To find the pressure at which CaMg2Bi2 (P-3m1) has a Grüneisen parameter of 1.21 (within 0.01), I ran PBEsol calculations in VASP 6.6.1. Only 0, 1, 2 and 4 GPa are available as settings for the runs.

The first run is at 0 GPa and gives 1.32. The first result, taken at the outermost setting, exceeded the target. The search can only move one way from there, so 2 GPa followed, giving 1.25.

Linearly, the last two runs point to about 3.1 GPa. The nearest setting is 4 GPa, and the calculation there gives 1.21. The value is acceptably close to 1.21, so no further runs are needed.